The aim here is to find the number of layers that gives MoTe2 (P6_3/mmc) an electron affinity of 3.946 eV within 0.010 eV. All calculations were done with SCAN in GPAW. The crystal structures had been relaxed with rev-vdW-DF2 before these calculations. Only 1, 2, 3 and 4 layers can be used as settings.

A first run at 4 layers results in 3.982 eV. First run: an extreme setting, and the value is too high. There is nothing further out in that direction, so the search moves the other way. 2 layers gives 3.871 eV.

Since the results at 2 layers and 4 layers bracket the target, the next run was at 3 layers, between the two. It yields 3.949 eV. The value is within the tolerance, so the search was complete after three runs.